We wanted to find the share of Br replaced by I at which MgFeBr3Cl (single layer) had a lattice parameter a of 3.98 Å, give or take 0.01 Å. For that we ran MACE-MPA-0 in MACE 0.3.16. Only the settings 0, 66.7, 83.3 and 100 % are admissible for the calculations.

To begin with we ran at 66.7 %, and the result was 3.93 Å. The value so far was too low. One point could not tell us the direction, so a second run at 0 % was needed, and it gave 3.81 Å. The linear estimate from the last two runs put the target at about 94 %, so we went to 100 %, the nearest available setting. That gave 4.02 Å. From the last two runs, a linear estimate gave about 81 %. We could not run exactly there, so we took 83.3 % and got 3.98 Å. That met the target. At 83.3 % we had 3.98 Å, close enough to 3.98 Å, after four runs.